### Crystals of two elements: locating a crystal with a prescribed maximum zone-centre phonon frequency without LO shift

From 10 crystals of two elements, a crystal with a maximum zone-centre phonon frequency without LO shift of 236.4 cm⁻¹, within 10.0 cm⁻¹, was sought. Each candidate was calculated individually with MS2 in VASP.

Previously calculated values of the mean nearest-neighbour distance for the candidates are summarised below.

\begin{tabular}{lrr}
\hline
candidate & structure & mean nearest-neighbour distance (Å) \\
\hline
LaTe & rock salt & 3.214 \\
VC & rock salt & 2.071 \\
TiIn & P4/mmm & 2.960 \\
LaP & rock salt & 3.018 \\
SiGe & R-3m & 2.394 \\
SrSe & rock salt & 3.134 \\
InN & rock salt & 2.320 \\
TaP & rock salt & 2.514 \\
GaAs & rock salt & 2.636 \\
BaTe & rock salt & 3.516 \\
\hline
\end{tabular}

Earlier results for crystals of two elements had shown a tendency for those with a larger mean nearest-neighbour distance to have a lower maximum zone-centre phonon frequency without LO shift, and the search made use of this.

A first calculation for BaTe yielded a maximum zone-centre phonon frequency without LO shift of 93.2 cm⁻¹. Since the value fell short of the target, the next candidate had a smaller mean nearest-neighbour distance. This was LaP (3.018 Å), which gave 155.9 cm⁻¹. Fitting a straight line to the last two points gave a mean nearest-neighbour distance of roughly 2.379 Å for the target. The candidate nearest to this, SiGe (2.394 Å), gave 505.1 cm⁻¹. From the last two results, a straight line indicated a mean nearest-neighbour distance of about 2.874 Å. Of the crystals not yet calculated, TiIn (2.960 Å) was closest and gave 257.0 cm⁻¹. The search ended without a match. From the results obtained and the rule that guided the search, the mean nearest-neighbour distance of the wanted crystal was expected to lie between 2.960 Å and 3.018 Å, but none of the untried candidates fell in that range. The closest result was that of TiIn, at 257.0 cm⁻¹.